Finding the biaxial strain in the (010) plane that gives LiNbO3 (C2/m) a chosen effective hole mass

The aim is to find the biaxial strain in the (010) plane at which LiNbO3 (C2/m) has an effective hole mass of 1.47 mₑ, within 0.01 mₑ. The runs use PBE in VASP. Calculations are available only at -2.25, -1.5, -0.75 and 0 %.

The search starts at 0 %. This gives 1.65 mₑ. A result that is too high at an extreme setting leaves settings on one side only. The search therefore continued with -1.5 %. This run gave 1.52 mₑ.

A straight line through the last two runs reaches the target at about -2.08 %. The nearest available setting is -2.25 %. It gives 1.47 mₑ. The result lies within the tolerance. No further runs were needed.